## A target band gap among crystals of space group R3m that contain selenium

This workflow searches 9 crystals of space group R3m that contain selenium for one whose band gap equals 0.82 eV to within 0.07 eV, calculating candidates one after another with r2SCAN in VASP 6.6.1.

The following table gives the formation energy of the candidates, taken from calculations made earlier.

<table>
<tr><th>candidate</th><th>formation energy (eV/atom)</th></tr>
<tr><td>NaAsSe2</td><td>-0.56</td></tr>
<tr><td>AuSbTeSe</td><td>-0.05</td></tr>
<tr><td>AgSbTeSe</td><td>-0.15</td></tr>
<tr><td>TaCu3Se3S</td><td>-0.64</td></tr>
<tr><td>Tl3BiSe3</td><td>-0.43</td></tr>
<tr><td>SnBiSbSe4</td><td>-0.11</td></tr>
<tr><td>Mg3CdSeS3</td><td>-1.40</td></tr>
<tr><td>Cd2Hg2Te3Se</td><td>-0.39</td></tr>
<tr><td>CuSbTeSe</td><td>-0.10</td></tr>
</table>

Among crystals of space group R3m that contain selenium, earlier results show that those with a higher formation energy mostly have a smaller band gap. This guides the choice of the next candidate.

1. The first candidate is Mg3CdSeS3, whose band gap comes out as 2.94 eV.
2. This is too high, so the next candidate should have a higher formation energy. The choice is NaAsSe2, whose formation energy is -0.56 eV/atom, and it gives 0.78 eV.

The result matches the target of 0.82 eV within the tolerance, so the search stops with this crystal.